Target: a shear modulus of 25.8 GPa within 6.0 GPa, among 13 crystals of three elements. Each candidate is calculated in turn with r2SCAN+D3(BJ)-ATM in the unnamed plane-wave code.

Values of mean nearest-neighbour distance for the candidates, taken from earlier calculations:

```
candidate          mean nearest-neighbour distance (Å)
Na3LiH4 (Pm-3m)                                 2.3031
Al2PN (R3m)                                     2.0217
Ge3Sn3N8 (R-3m)                                 1.9694
Al3AsP2 (P3m1)                                  2.3767
WMo3S8 (Cm)                                     2.4017
ZrHfO4 (Cmmm)                                   2.0888
Hf3TiN4 (Cmmm)                                  2.2208
ScInO3 (R3c)                                    2.0730
ZnCdSe2 (R3m)                                   2.4940
Zr3TaC4 (Pm-3m)                                 2.3150
In2SeS (P3m1)                                   2.5838
LaGaAu (P6_3/mmc)                               2.8619
Al3AsP2 (Cmc2_1)                                2.3776
```

For crystals of three elements, earlier results link a larger mean nearest-neighbour distance mostly to a lower shear modulus. The search uses this to choose candidates. Starting with In2SeS gives 15.3 GPa. The result is too low, so ZnCdSe2 follows, with a smaller mean nearest-neighbour distance of 2.4940 Å. It yields 20.4 GPa. The value falls inside the tolerance, so the search stops with this crystal.